**The density of crystals of space group C222: locating a target value**

The question to be answered is which of 12 crystals of space group C222 has a density of 5.262 g/cm³, within 0.100 g/cm³. The density is calculated for one candidate at a time with LDA in SIESTA.

The following table gives the known mean atomic mass of every candidate.

| candidate | mean atomic mass (u) |
|---|---|
| Ti2VMoSi8 | 38.94 |
| Zr2HfTiO8 | 44.73 |
| Hf2TiSi6 | 63.71 |
| NbMo2Ge6 | 80.07 |
| TiMo2Si6 | 45.36 |
| Sr2YTaF12 | 42.07 |
| Al8Cu2PtRu | 53.26 |
| TiNb2Si6 | 44.69 |
| Ti2NbGe6 | 69.38 |
| TiV2Si6 | 35.36 |
| TiTa2Si6 | 64.25 |
| Ge2BiSb3Se8 | 96.52 |

For crystals of space group C222, earlier results indicate that the density is mostly higher where the mean atomic mass is higher. This trend is used in choosing the next candidate.

A first calculation is made for Ti2NbGe6, giving 7.491 g/cm³. Since the result exceeds the target, the next candidate should have a lower mean atomic mass. TiV2Si6 is chosen (35.36 u), and 4.633 g/cm³ is obtained. If the last two results are joined by a straight line, the target corresponds to a mean atomic mass of roughly 42.85 u. Among those not yet calculated, Sr2YTaF12 (42.07 u) is nearest, and the result is 5.231 g/cm³. This result is within the tolerance of the target, so the search among the crystals is complete.